The strain along [110] under uniaxial stress is varied until the band gap of ScAlInN3 (I4mm), calculated with PBEsol in Quantum ESPRESSO 7.5, lies within 0.01 eV of 0.81 eV. The choice is limited to -1, 0, +1 and +2 %, since runs are possible only there.

At +2 %, the first run gives 0.84 eV. At the first setting, which lies at one end of those available, the value is too high. It follows that the next candidate is 0 %. This run gives 0.77 eV. Through the last two results, a straight line meets the target at about +1.1 %, so the next run is at +1 %. It gives 0.81 eV. That is close enough to 0.81 eV. The search needed three runs in all.